Calculations with PBEsol in VASP 6.6.1 are used to establish the biaxial strain in the (001) plane that gives PdSb2 (C2/c) a density of 8.16 g/cm³, to within 0.01 g/cm³. Only the settings -3.6, -2.4, -1.2 and 0 % can be used for runs.

The search is begun at 0 %, where 7.88 g/cm³ is found. Because stretching a crystal usually lowers its density, a value that is too low indicates on which side the search should continue. Accordingly, -2.4 % is tried next, and 8.05 g/cm³ is obtained. The last two runs, joined by a straight line, put the target at roughly -4.0 %. The run is made at -3.6 %, the nearest available setting, and gives 8.16 g/cm³. The result agrees with the target, 8.16 g/cm³, to within the tolerance. The search is therefore stopped.